The question was which of 11 films that contain indium had a surface energy of 0.38 J/m², within 0.03 J/m². The surface energy was calculated with PBEsol in the unnamed code, one candidate at a time.

The mean nearest-neighbour distance of each candidate was known from earlier calculations and is listed in the following table.

<table>
<tr><th>candidate</th><th>crystal structure</th><th>film</th><th>mean nearest-neighbour distance (Å)</th></tr>
<tr><td>AlIn4Sb2P3(11-20)</td><td>R3m</td><td>4.3 Å</td><td>2.4996</td></tr>
<tr><td>La2ScInO6(010)</td><td>P2_1/c</td><td>5.9 Å</td><td>2.0977</td></tr>
<tr><td>In2GeTe(110)</td><td>I-42d</td><td>4.5 Å</td><td>2.6754</td></tr>
<tr><td>Al2GaIn3N6(010)</td><td>Cm</td><td>10.0 Å</td><td>1.9259</td></tr>
<tr><td>VInO3(001)</td><td>Pnma</td><td>7.8 Å</td><td>1.9516</td></tr>
<tr><td>In2Ge2O7(110)</td><td>C2/m</td><td>5.2 Å</td><td>1.8265</td></tr>
<tr><td>Al2GaIn2P5(11-20)</td><td>R3m</td><td>6.0 Å</td><td>2.3766</td></tr>
<tr><td>AlInSbN(11-20)</td><td>P3m1</td><td>3.9 Å</td><td>2.0651</td></tr>
<tr><td>AlGaInP3(010)</td><td>Imm2</td><td>4.0 Å</td><td>2.3271</td></tr>
<tr><td>InAs(10-10)</td><td>wurtzite</td><td>7.4 Å</td><td>2.5951</td></tr>
<tr><td>Ga4InAs5(11-20)</td><td>R3m</td><td>4.1 Å</td><td>2.4182</td></tr>
</table>

In choosing among the candidates, use was made of earlier results for films that contain indium: those with a larger mean nearest-neighbour distance had mostly shown a lower surface energy.

A first calculation, for In2Ge2O7(110), gave a surface energy of 0.97 J/m².

This was too high, so a crystal with a larger mean nearest-neighbour distance was taken next: AlGaInP3(010), whose mean nearest-neighbour distance was 2.3271 Å. It gave 0.69 J/m².

As the value was above the target, InAs(10-10) was calculated next, having a larger mean nearest-neighbour distance, 2.5951 Å. It gave 0.46 J/m².

Since the result was too high, the search moved to In2GeTe(110), a crystal with a larger mean nearest-neighbour distance of 2.6754 Å. Its value was 0.38 J/m².

With this, the crystal in question had been found, and the search concluded.